The target is a volume per atom of 11.143 Å³ for TaCo6W (P-6m2), with a tolerance of 0.008 Å³. The setting varied is the strain along [0001] under uniaxial stress. Each run uses PBEsol in VASP 6.6.1. Calculations are available only at -3, -2, -1 and 0 %.

The search starts at 0 %. The result is 11.308 Å³. A result that is too high calls for a change of setting. The change is chosen because stretching a crystal usually gives it more volume. −1 % is taken next. It yields 11.251 Å³. By a straight line through the last two results, the target lies at about −2.9 %. Of the available settings, −3 % is nearest. It yields 11.147 Å³. The target of 11.143 Å³ is reached within the tolerance. The search ends after three runs.